## Tuning CoRhRu2 (P2/m) to a chosen mean nearest-neighbour distance by varying the shear strain between [100] and [010]

Our aim is a mean nearest-neighbour distance of 2.611 Å for CoRhRu2 (P2/m), within 0.002 Å. The setting to vary is the shear strain between [100] and [010], and each run is a PBE calculation in SIESTA 5.4.2. Runs can be done at 0, +1.12, +2.25 and +3.38 %, but not at any setting in between or beyond.

At 0 %, the first result is 2.645 Å. The first run used the setting at one end of the range, and its value came out too high. That leaves only settings on one side, so the next run uses +1.12 %. It gives 2.632 Å. Drawing a straight line through the last two points puts the target near +2.9 %, so we run at +3.38 %, the closest setting available, and get 2.607 Å. The target lies between the results at +1.12 % and +3.38 %, so the next run is at +2.25 %, between the two. It gives 2.619 Å. The target of 2.611 Å sits between the results of two neighbouring settings, +2.25 % and +3.38 %, but neither result is close enough. +3.38 % is the nearer of the two, with 2.607 Å. Joining the two results with a straight line gives an estimate of about +3.0 %.